I wanted to find the pressure at which SrCaHf2O6 (P4/mmm) has a mean nearest-neighbour distance of 2.23 Å (tolerance 0.01 Å), so I ran MACE with MACE-MPA-0 at several settings. Runs are possible only at 0, 2.5, 5 and 10 GPa.

My first run, at 2.5 GPa, gave 2.21 Å. The value so far was too low. Since pressure usually brings the atoms closer together, I knew which side to go to, and the next run at 0 GPa gave 2.23 Å. This meets the target of 2.23 Å within the tolerance, and I ended the search after two runs.